Calculations with PBE in GPAW 26.7.0, done one candidate at a time, were used to find which of 13 crystals with the Heusler structure has a density of states near the Fermi level of 0.122 states/eV per atom, within 0.020 states/eV per atom. Known volumes per atom from earlier calculations, per candidate:

| candidate | volume per atom (Å³) |
|---|---|
| VOs2Si | 13.3 |
| LiTaRu2 | 14.3 |
| CdFe2Hg | 16.6 |
| Al2CdPd | 16.8 |
| LiAg2Sn | 18.7 |
| NbMn2Al | 13.5 |
| MgCdAg2 | 18.8 |
| MnNi2Si | 11.6 |
| LiMg2Zn | 18.2 |
| Li2CuAs | 13.8 |
| LiAg2Sb | 19.4 |
| MnRh2Si | 13.5 |
| MgCd2Ag | 20.0 |

Previous results for crystals with the Heusler structure say that a larger volume per atom mostly means a lower density of states near the Fermi level, at least within this group. The search relies on that.

The calculated density of states near the Fermi level of NbMn2Al, the first candidate, is 0.759 states/eV per atom.

Since the value is too high, a larger volume per atom is needed. LiMg2Zn, with 18.2 Å³, gives 0.258 states/eV per atom.

From a straight-line estimate the target should lie at a volume per atom of about 19.5 Å³. Next is LiAg2Sb (19.4 Å³), giving 0.122 states/eV per atom.

That is close enough to 0.122 states/eV per atom to be within the tolerance, so this crystal is the one sought.